Exercise: at which pressure does the minimum direct gap of Sr2HfSnO6 (Fm-3m) reach 3.771 eV, within 0.020 eV? We answer this with PBE calculations in FLEUR. Consider only 0, 2, 4 and 6 GPa, since runs at any other setting are not possible here.

The first run, at 2 GPa, gives 3.917 eV. This is too high. One run does not show which direction lowers the value, so a second run is made at 4 GPa. It gives 4.047 eV.

The line through the two most recent results meets the target at roughly -0.2 GPa. Rounded to an available setting, this is 0 GPa, giving 3.781 eV. This lies within the tolerance, and the search ends.